### Determination of the pressure at which Na2Bi2SO3 (Imm2) attains a target volume per atom

The pressure at which the volume per atom of Na2Bi2SO3 (Imm2) reaches 19.33 Å³, within 0.08 Å³, was sought by calculations at the PBE level with SIESTA. For this search, computations are limited to the settings 0, 1, 2 and 4 GPa.

The search was started at 2 GPa. The result was 20.05 Å³. A value that is too high has been obtained up to this point. Since pressure lowers the volume per atom, the setting 4 GPa is selected next, and the result is 19.36 Å³. This lies within the tolerance, and the search is ended.